We search among 11 crystals of three elements for one whose density equals 6.854 g/cm³ to within 0.200 g/cm³. Each candidate is calculated in turn, using rev-vdW-DF2 in VASP. We already have the mean atomic mass for all candidates, and it is listed below.

\begin{tabular}{lrr}
\hline
candidate & structure & mean atomic mass (u) \\
\hline
GaB4As5 & R3m & 48.8 \\
ReMo3Te8 & Pmm2 & 124.6 \\
Sc2Ge2O5 & P-3m1 & 35.0 \\
WSnS4 & P3m1 & 71.8 \\
Al2SeS & Cm & 41.2 \\
Sn6Te5Se & Amm2 & 119.1 \\
LiFeH4 & Cmmm & 11.1 \\
B7SbN8 & Amm2 & 19.3 \\
Si4TeS7 & P1 & 38.7 \\
ZrMoN2 & P-6 & 53.8 \\
NbSnTe4 & C2/m & 120.3 \\
\hline
\end{tabular}

For crystals of three elements, earlier results suggest that the mean atomic mass and the density tend to rise together: a higher mean atomic mass mostly comes with a higher density. This guides the choice of candidates.

1. We start with Si4TeS7, for which the calculation gives 2.486 g/cm³.
2. Being below the target, the result points toward a higher mean atomic mass, so we calculate ReMo3Te8 (124.6 u) and find 8.169 g/cm³.
3. Being above the target, the result points toward a lower mean atomic mass, so we calculate Sn6Te5Se (119.1 u) and find 6.378 g/cm³.
4. The result falls short of the target. We therefore choose NbSnTe4, with its higher mean atomic mass of 120.3 u, and the calculation gives 6.714 g/cm³.

For NbSnTe4 we obtain 6.714 g/cm³, close enough to 6.854 g/cm³, so the search is complete after four runs.